Which strain along [0001] under uniaxial stress gives AlCu (R-3m) a volume per atom of 13.731 Å³, to within 0.010 Å³? Calculations with PW91 in SIESTA 5.4.2 are used to find out. Consider only -1.2, 0, +1.2 and +2.4 %, since runs at any other setting are not possible here.

A first calculation at 0 % gives 13.668 Å³.
The value so far is too low. Since stretching a crystal usually gives it more volume, the next setting is +1.2 %. It gives 13.735 Å³.
This lies within the tolerance, and the search ends.